# The minimum direct gap of crystals of space group Cmc2_1 and the search for a target value

Which of 15 crystals of space group Cmc2_1 has a minimum direct gap of 1.46 eV, within 0.09 eV? We calculated the minimum direct gap with PBE in Quantum ESPRESSO, one candidate at a time.

For each candidate, the formation energy is known from earlier calculations, as shown in the following table.

| candidate | formation energy (eV/atom) |
|---|---|
| MgTi2O5 | −2.975 |
| LaAsO4 | −2.138 |
| ScTaO4 | −3.069 |
| Sc2HfGeO7 | −2.811 |
| Sc2TiGeO7 | −2.713 |
| Si2As2O | −0.677 |
| LaTaN2F2 | −2.192 |
| Si2N2O | −1.635 |
| CdPb2As2 | −0.035 |
| Cs2S3 | −0.843 |
| K2S3 | −0.807 |
| LaSbO4 | −2.281 |
| SiAs2O5 | −1.655 |
| Si2P2O | −0.795 |
| Sc2ZrSiO7 | −3.053 |

Among crystals of space group Cmc2_1, a higher formation energy mostly goes with a smaller minimum direct gap, according to earlier results. This trend guided the search.

We began with Sc2ZrSiO7, which gives 2.33 eV. The result exceeds the target. LaTaN2F2, with its higher formation energy of −2.192 eV/atom, gives 2.60 eV. With LaTaN2F2, the value moved away from the target. The formation energy is therefore not all that matters, and we continued the search. To lower the result, we chose Cs2S3, whose formation energy is higher (−0.843 eV/atom). This gives 1.41 eV. This is the crystal that was sought.